## Finding the thickness of a film with (10-10) faces that gives HgS (wurtzite) the mean nearest-neighbour distance we want

The question was at which thickness of a film with (10-10) faces the mean nearest-neighbour distance of HgS (wurtzite) reaches 2.478 Å, within 0.002 Å. I answered it with WC calculations in SIESTA 5.4.2. Keep in mind that the calculations can only be done at 3.6, 7.2, 10.8 and 14.4 Å.

I started at 7.2 Å, which gave 2.485 Å.

Too high, but with only one run I couldn't tell which way to move. A second run at 3.6 Å gave 2.479 Å.

With that, the target of 2.478 Å is met within the tolerance, and the search is done.